Calculations with TASK in GPAW 26.7.0, done one candidate at a time, are used to find which of 10 crystals that contain arsenic has a minimum direct gap of 0.39 eV within 0.05 eV. The geometries used here come from an earlier relaxation with r2SCAN. The mean atomic mass of each candidate is already known:

\begin{tabular}{lrr}
\hline
candidate & structure & mean atomic mass (u) \\
\hline
AlIn2AsP2 & P3m1 & 65.58 \\
BAs & zinc blende & 42.87 \\
Ca2ZnAs2 & I4/mmm & 59.08 \\
In3AsP2 & Imm2 & 80.22 \\
AlAsS4 & I-4 & 38.36 \\
B3Sb2As & P3m1 & 58.48 \\
Al3Ga5As8 & Cm & 64.31 \\
Ga4AsP3 & P-43m & 55.84 \\
In4Cu2AsPSe4 & C222 & 84.01 \\
Be2GeSnAs4 & I-4 & 63.63 \\
\hline
\end{tabular}

Among crystals that contain arsenic, a higher mean atomic mass has mostly gone with a smaller minimum direct gap in earlier results, and the search uses this to choose.

BAs comes first. Its minimum direct gap is 3.49 eV. Since the result exceeds the target, In4Cu2AsPSe4 follows, its mean atomic mass being higher at 84.01 u. The result is 0.38 eV. The search ends here, since this crystal meets the target of 0.39 eV.